The task is to pick out, among 12 crystals that contain nitrogen, one with a minimum direct gap of 1.0 eV, within 0.1 eV. Each candidate is calculated in turn with PBEsol in Quantum ESPRESSO 7.5. Earlier calculations already provide the mean nearest-neighbour distance of each candidate, listed in the table below.

| candidate | mean nearest-neighbour distance (Å) |
|---|---|
| AlBN2 (Pmn2_1) | 1.6361 |
| AlGa4As4N (I-4m2) | 2.3284 |
| YScB4N6 (Cm) | 1.6730 |
| GeSn5N8 (F-43m) | 2.0554 |
| V3Al3N8 (R3) | 1.7756 |
| CaLiN (Pnma) | 2.1810 |
| Sr3BiN (Pm-3m) | 2.7991 |
| B6AsN5 (Cm) | 1.6053 |
| Si2Ge3SnN8 (Pm) | 1.8020 |
| Y3In2N5 (R-3m) | 2.3797 |
| Zr2SN2 (P6_3/mmc) | 2.2551 |
| Na2NbNO6 (R32) | 1.6742 |

Among crystals that contain nitrogen, the mean nearest-neighbour distance and the minimum direct gap tend to move in opposite directions in earlier results, so a larger mean nearest-neighbour distance points to a smaller minimum direct gap. This helps decide where to look. The search starts with Sr3BiN, which gives 0.2 eV. Since the value is below the target, the search moves to a crystal with a smaller mean nearest-neighbour distance, namely Y3In2N5 (2.3797 Å), which gives 1.0 eV. That is within the tolerance, so this crystal is the one the search was looking for, found after two runs.